Using MACE-MPA-0 in MACE, we searched for the biaxial strain in the (0001) plane at which the volume per atom of YSc2In2N5 (R-3m) equalled 12.483 Å³ within 0.010 Å³. Runs could be carried out only at -1.5, -1, -0.5 and 0 %, so the search was restricted to these settings.

At 0 %, the first calculation gave 12.725 Å³. Given a value that was too high, and given that stretching a crystal usually gives it more volume, the search moved to −1 %. The calculation returned 12.558 Å³. A straight line through the last two runs reached the target at about −1.45 %. The nearest available setting was −1.5 %, which gave 12.476 Å³. The result was close enough to 12.483 Å³, within the tolerance, and the search stopped here.